WC3O8 (C2): setting the lattice parameter c by pressure

The question is which pressure brings the lattice parameter c of WC3O8 (C2) to 6.4198 Å, within 0.0100 Å. Calculations with MACE-MPA-0 in MACE 0.3.16 answer it. The set of possible settings is limited to 0, 4, 8 and 16 GPa.

Starting at 0 GPa yields 6.5669 Å. So far the result is too high. Since pressure usually shortens the lattice parameters, the next setting is 4 GPa. It gave 6.4859 Å. The linear estimate from the last two runs is about 7.3 GPa. The closest setting on offer is 8 GPa. The result is 6.4159 Å. The value falls inside the tolerance. The search took three runs in all.